There are 12 crystals that contain nitrogen to choose from. We want a density of 8.3 g/cm³, with a tolerance of 0.4 g/cm³. Quantum ESPRESSO 7.5 computes one candidate at a time with PBEsol. The table below lists the known mean atomic mass of each candidate.

```
candidate           mean atomic mass (u)
Ta3VN4 (P-6m2)                      81.2
Sc2AlInN4 (P4mm)                    36.0
TaWN2 (P-6m2)                       98.2
YSc4N5 (R-3m)                       33.9
AlGaB2N4 (P3m1)                     21.8
BaPbC2S2N2Cl2 (Pm)                  53.2
GaAl3N4 (Cm)                        25.8
Li4NF (I4_1/a)                      10.1
Nb2CN (R-3m)                        53.0
Ta2NbCN2 (Amm2)                     82.5
FePb3N3 (P6_3/m)                   102.8
Nb2RuWN3 (Imm2)                     73.2
```

We limit the rule to crystals that contain nitrogen. For these, earlier results show that a higher mean atomic mass mostly means a higher density. The next candidate is chosen accordingly. First candidate: Ta3VN4, with a density of 13.3 g/cm³. This is too high. So a crystal with a lower mean atomic mass comes next. That is Nb2CN, with a mean atomic mass of 53.0 u. It gives 8.1 g/cm³. This crystal fits. The search is complete after two runs.